To find the strain along [0001] under uniaxial stress at which the volume per atom of ScTe (P6_3/mmc) is 25.61 Å³, within 0.01 Å³, I ran a series of calculations with r2SCAN in VASP. The settings open to us are 0, +1, +2 and +3 %, and no other values can be run.

The first run, at +1 %, gave 25.55 Å³. The value so far was too low, and since stretching a crystal usually gives it more volume, the next setting had to lie on the side that corrects this. I chose +3 %, which gave 25.67 Å³. Drawing a straight line through the last two results puts the target at roughly +2.0 %. The closest setting I could use was +2 %, and there the result was 25.61 Å³. Since this lies within the tolerance, the search was complete after three runs.

Here are all the runs I just described, in the order I made them:

| strain (%) | volume per atom (Å³) |
|---|---|
| 1 | 25.55 |
| 3 | 25.67 |
| 2 | 25.61 |